The volume per atom of K5AuI2O2 (Pbam) depends on the pressure. We look for the pressure at which it equals 26.67 Å³, within 0.20 Å³. All runs use PET-OMat-S+D3(BJ) in UPET. The calculations are limited to the settings 0, 1, 2 and 4 GPa.

Start with a run at 4 GPa. This gives 24.38 Å³. The value so far is too low. We know that pressure lowers the volume per atom. This tells us which side to search. The next setting is 2 GPa, and it gives 25.71 Å³.

A linear estimate from the last two runs gives about 0.6 GPa. The nearest setting we can use is 1 GPa. There the value is 26.56 Å³. That is close enough to 26.67 Å³. No further run is needed.